Band gap of crystals that contain bromine: selection of a candidate

The question is which of 8 crystals that contain bromine has a band gap within 0.030 eV of 2.195 eV. RPBE calculations in PySCF are done for one candidate at a time. All structures used here had previously been relaxed with PBE.

Each candidate is listed below with its known mean atomic mass.

| candidate | structure | mean atomic mass (u) |
|---|---|---|
| PbIBr | P4/nmm | 138.0 |
| PbBrF | P4/nmm | 102.0 |
| CsGeI2Br | Fmmm | 107.8 |
| CsGeI2Br | Pmmm | 107.8 |
| Cs2SnI4Br2 | Imm2 | 116.9 |
| CsGeI2Br | Pmm2 | 107.8 |
| PbBrCl | P4/nmm | 107.5 |
| CsGeI2Br | C2 | 107.8 |

Among crystals that contain bromine, a higher mean atomic mass has mostly gone together with a smaller band gap in earlier results, and the choice was made accordingly. The search begins with CsGeI2Br (Pmmm), which gives 1.733 eV. The value is below the target, and PbBrF, with a lower mean atomic mass of 102.0 u, is tried next. It gives 2.195 eV. The search ends here, as this crystal fits the target. In total, two runs were made.